We want to find the pressure at which SrAl2PbO6 (P4/mmm) has a volume per atom of 10.44 Å³, to within 0.04 Å³, using PET-OMAD-S calculations in UPET. Calculations are available only at the following settings: 0, 1.5, 3 and 6 GPa.

Starting at 0 GPa, the result is 10.75 Å³. The value so far is too high. Since pressure lowers the volume per atom, the next setting to try is 3 GPa, which gives 10.52 Å³. Continuing in the same direction to 6 GPa gives 10.30 Å³, as the previous step had not gone far enough. No available setting reaches the target of 10.44 Å³ within the tolerance. The neighbouring settings 3 GPa and 6 GPa give results on either side of the target, but both fall outside it. The closest is 3 GPa, with 10.52 Å³. A straight line between the two results would reach the target at about 4.1 GPa.

To summarise the procedure, the runs are set out below in the order in which they were carried out.

| pressure (GPa) | volume per atom (Å³) |
|---|---|
| 0 | 10.75 |
| 3 | 10.52 |
| 6 | 10.30 |